The minimum direct gap of InSe (single layer) depends on the biaxial strain in its plane. Runs with PBE in GPAW are used to find where it comes to 1.64 eV, within 0.03 eV. Runs can only be done at -1.5, -0.75, 0, +0.75 and +1.5 %. Nothing in between is available.

The first run, at -1.5 %, gives 1.78 eV.

With the first run at an extreme setting giving too high a value, there was only one way to go, and 0 % was run next, giving 1.52 eV.

Joining the last two results by a straight line gives about -0.69 % for the target. At -0.75 %, the nearest setting, the result is 1.65 eV.

This lies within the tolerance, and the search ends.